### Searching among crystals that contain manganese for a chosen maximum atomic spin moment

To find a crystal among 10 crystals that contain manganese whose maximum atomic spin moment is 4.45 μB, within 0.06 μB, we run PBE+U calculations in VASP for one candidate at a time.

We begin from the volume per atom of each candidate, known from earlier calculations and shown in the table below.

| candidate | structure | volume per atom (Å³) |
|---|---|---|
| Li3Mn2Ni5O12 | C2 | 9.5 |
| Mn2CrSbO6 | P2_1/c | 11.1 |
| K4Mn3CdF12 | Cmmm | 16.1 |
| Rb2Mn2Bi2O7 | P-3m1 | 21.8 |
| MnNi3GeO7 | P6_3 | 10.7 |
| Na2MnFeF7 | Imma | 14.0 |
| MgV2Mn2O8 | Amm2 | 13.0 |
| Mn3Co2SbO8 | R-3m | 12.1 |
| Li2MnSiO4 | Pmn2_1 | 10.9 |
| V3Mn3Tl4O12 | F222 | 14.0 |

Earlier results for crystals that contain manganese show that those with a larger volume per atom mostly have a larger maximum atomic spin moment. This guides the choice of the next candidate.

1. For Na2MnFeF7, the first candidate, the result is 4.64 μB.
2. Since the result is too high, we move to Mn3Co2SbO8, whose volume per atom of 12.1 Å³ is smaller. Its result is 4.42 μB.

This is the crystal we wanted, and the search ended after two runs.